Dependence of the lattice parameter c of KSi2BO6 (P2_12_12_1) on pressure

Problem: find the pressure at which the lattice parameter c of KSi2BO6 (P2_12_12_1) reaches 10.291 Å within 0.010 Å. The lattice parameter c is calculated with r2SCAN in the unnamed plane-wave code. Calculations are available only at the following settings: 0, 1.5, 3 and 4.5 GPa.

At 0 GPa the calculation yields 10.445 Å.

It is known that pressure usually shortens the lattice parameters. With the present value too high, the next run uses 3 GPa and gives 10.320 Å.

The last step moved in the right direction but not far enough, so the next run is at 4.5 GPa, further on. It gives 10.267 Å.

Settings 3 GPa and 4.5 GPa are adjacent, and the target 10.291 Å falls between their results. Neither lies within the tolerance. Closest setting: 4.5 GPa, with 10.267 Å. Estimated setting for the target, by linear interpolation: about 3.8 GPa.